You want to know what biaxial strain in the (0001) plane brings the density of Li2MgGe2Sn (R3m) to 4.02 g/cm³, give or take 0.01 g/cm³. I find out with PET-MAD-S 1.6 in UPET 0.3.1. Keep in mind that the setup allows -0.8, 0, +0.8 and +1.6 % and nothing else.

My first run is at 0 %. It gives 3.96 g/cm³. So far the value comes out too low. I choose -0.8 % next because stretching a crystal usually lowers its density, and it gives 4.02 g/cm³. It falls within the tolerance, which ends the search after two runs.